The aim is the strain along [010] under uniaxial stress at which Co3Ni2Si10 (C2/m) has a volume per atom of 13.175 Å³ (tolerance 0.010 Å³). Runs were done with MACE-MPA-0 in MACE. The setting can only take the values -3, -1.5, 0, +1.5 and +3 %.

The initial calculation at 0 % gives 13.102 Å³.

The value so far is too low. Since stretching a crystal usually gives it more volume, the next setting to try is +1.5 %, which gives 13.174 Å³.

The target was 13.175 Å³, and this result is within the tolerance, which ends the search.